Which of 12 antimony-doped crystals has a change in volume per atom of 2.27 % (tolerance 0.10 %)? Candidates are evaluated sequentially with PBEsol in the unnamed code. For each candidate, the distance to the site's neighbours is available from earlier calculations and is given in the table below.

| candidate | crystal structure | defect | mean distance to neighbours (Å) |
|---|---|---|---|
| ZnSiP2 | I-42d | Sb-doped, cell of 32 atoms | 2.55 |
| Ni3Si | Cu3Au type | Sb-doped, cell of 32 atoms | 2.54 |
| LiInSe2 | I4_1/amd | Sb-doped, cell of 32 atoms | 2.94 |
| SnPb4TeSe4 | Cm | Sb-doped, cell of 30 atoms | 2.92 |
| Cu2HgSnTe4 | I-42m | Sb-doped, cell of 32 atoms | 2.86 |
| UOs2Si2 | I4/mmm | Sb-doped, cell of 40 atoms | 2.56 |
| AlP | zinc blende | Sb-doped, cell of 54 atoms | 2.56 |
| Cu | fcc | Sb-doped, cell of 27 atoms | 2.61 |
| NbN | WC type | Sb-doped, cell of 36 atoms | 2.37 |
| SiGe2Sn | P3m1 | Sb-doped, cell of 32 atoms | 2.67 |
| Fe | bcc | Sb-doped, cell of 32 atoms | 2.53 |
| Ca3GeO | Pm-3m | Sb-doped, cell of 40 atoms | 3.37 |

Earlier results for antimony-doped crystals show that a larger distance to the site's neighbours mostly accompanies a smaller change in volume per atom. This trend guides the choice of candidates.

The first calculation, for Sb-doped Ca3GeO, yields 0.72 %.

The value falls short of the target. Sb-doped LiInSe2, whose distance to the site's neighbours is smaller at 2.94 Å, is calculated next. It gives 1.22 %.

The last value lies below the target. Moving to a smaller distance to the site's neighbours, Sb-doped SiGe2Sn (2.67 Å) is calculated, and 2.29 % is obtained.

With this result, the crystal matching the target of 2.27 % is found.